### Search of crystals of space group P4_2/mnm for a specified value of density

Calculations with PBEsol in Quantum ESPRESSO are carried out on 9 crystals of space group P4_2/mnm, one at a time, to find one with a density of 4.1 g/cm³, within 0.3 g/cm³.

Each candidate is listed below together with its mean atomic mass, which is already known.

| candidate | mean atomic mass (u) |
|---|---|
| BeSe | 44 |
| KO | 28 |
| Ta2Al | 130 |
| MgAs2O6 | 30 |
| CrO2 | 28 |
| In3Fe | 100 |
| CaTa2O6 | 55 |
| WO2 | 72 |
| ZrO2 | 41 |

The selection of candidates is guided by earlier results for crystals of space group P4_2/mnm, in which a higher mean atomic mass mostly goes with a higher density.

KO is taken as the first candidate. The calculated density is 2.2 g/cm³.

Being below the target, this result points to a crystal with a higher mean atomic mass. BeSe, whose mean atomic mass is 44 u, gives 4.1 g/cm³.

The value agrees with the target of 4.1 g/cm³ within the tolerance, so this crystal is the one being looked for.